The aim of this part of the work was to locate the thickness of a film with (100) faces for which the mean nearest-neighbour distance of Sc4AlN5 (C2/m) equals 2.11 Å within a tolerance of 0.01 Å. The calculations were carried out with SevenNet-0+D3(BJ) in SevenNet. Since runs are possible only at 4.5, 9.1, 13.6 and 18.2 Å, the answer is restricted to these values.

At 9.1 Å, the initial run gives 2.06 Å.

The value is below the target, but a single point cannot reveal which way to move, so a further calculation at 18.2 Å was performed. It gives 2.11 Å. This is close enough to the target of 2.11 Å to fall within the tolerance, which ended the search.